### Adjusting the volume per atom of AlIn3As2N2 (Pm) by varying the strain along [100] under uniaxial stress

Here the aim is to adjust the strain along [100] under uniaxial stress until the volume per atom of AlIn3As2N2 (Pm) comes within 0.007 Å³ of 19.103 Å³. Each run is a calculation with PBE+D3(BJ) in CP2K 2026.2. The available settings are limited to -2.25, -1.5, -0.75 and 0 %, and the answer must be sought among these.

The first run, at -2.25 %, gives 19.059 Å³. The value so far is too low. We know that stretching a crystal usually gives it more volume, so the next setting to try is -1.5 %. It gives 19.106 Å³. With this result the target is met within the tolerance. In total the search required two runs.